Matching a target gap between filled and empty levels among nitrogen-doped crystals

The aim is to find, among 10 nitrogen-doped crystals, one with a gap between filled and empty levels of 2.2 eV, give or take 0.1 eV. Candidates are calculated one by one with r2SCAN+rVV10 in the unnamed code. Each candidate's distance to the site's neighbours is available from earlier work, summarised here:

```
candidate  crystal structure                                                               defect  mean distance to neighbours (Å)
WMoSe2S2                  Pm                                            N-doped, cell of 24 atoms                           1.9979
Mo2TeSeS2               P3m1                                            N-doped, cell of 36 atoms                           1.9881
SnS2               CdI2 type  N-doped, +1.6% biaxial strain in the (0001) plane, cell of 27 atoms                           2.2255
SiO2                P4_2/mnm                                            N-doped, cell of 24 atoms                           1.8051
BaGeB2O6                 R-3                                            N-doped, cell of 40 atoms                           1.4252
CaCO3                   R-3c                                            N-doped, cell of 40 atoms                           1.3093
PdSeS                 P2_1/c                                            N-doped, cell of 24 atoms                           1.9767
LuScAl2O6              P-3m1                                            N-doped, cell of 30 atoms                           1.8663
CaV2O5                  Pmmn                                            N-doped, cell of 32 atoms                           1.5950
Mg2VO3                  Immm                                            N-doped, cell of 36 atoms                           2.0801
```

Previous results for nitrogen-doped crystals point to a simple pattern. Where the distance to the site's neighbours is larger, the gap between filled and empty levels is mostly smaller, and the search follows that.

The search opens with N-doped CaV2O5, and the result is 0.7 eV.

Too low, so the next pick has a smaller distance to the site's neighbours. That is N-doped CaCO3, at 1.3093 Å, and it comes out at 2.3 eV.

That is a match, which ends the search after two runs.